This brief seeks the biaxial strain in the (110) plane that brings the mean nearest-neighbour distance of Sr2TiSnO6 (Fm-3m) to 2.1527 Å within 0.0004 Å, using PBE in GPAW 26.7.0. The available settings are limited to -0.5, 0, +0.5 and +1 %.

The search starts at 0 %, which gives 2.1509 Å.

Because stretching a crystal usually moves its atoms apart, a value that is too low points towards +1 %. That setting yields 2.1529 Å. The result is close enough to the target, and no further runs are needed.